The task is to locate the pressure for which the longitudinal speed of sound of SrF2 (fluorite) equals 5.404 km/s, with a tolerance of 0.040 km/s. All runs use PET-OMAD-S in UPET. Runs can be carried out at 0, 3, 6 and 12 GPa, and at no other settings.

For the first run, at 12 GPa, the value obtained is 6.033 km/s.

Because the opening run at the extreme end of the range already produced a value above the target, the search could move in one direction only. At 3 GPa the result was 5.387 km/s.

This lies within the tolerance, and the search ends.

An interpolation between the calculated points places exactly 5.404 km/s at about 3.24 GPa.